## Finding the share of K replaced by Na that gives K3AuO (Pm-3m) the wanted volume per atom

Let's find, for K3AuO (Pm-3m), the share of K replaced by Na at which the volume per atom is 19.50 Å³, allowing 0.30 Å³ either way. The calculations are done with PBEsol in VASP. Here the choice is fixed in advance: a run is possible at 0, 16.7, 66.7, 83.3 and 100 % and at no other setting.

Our first run is at 16.7 %, and it returns 26.43 Å³. That's too high, and from one run we can't tell which way to move, so the next run is at 83.3 %. It gives 20.28 Å³. Right direction, but not far enough yet. Next is 100 %, further along, with 18.82 Å³. Neither 83.3 % nor 100 % gets within the tolerance, even though 19.50 Å³ lies between their results and they are neighbouring settings. So no setting fits. 100 % is the nearer one at 18.82 Å³, and a straight-line estimate gives about 92 %.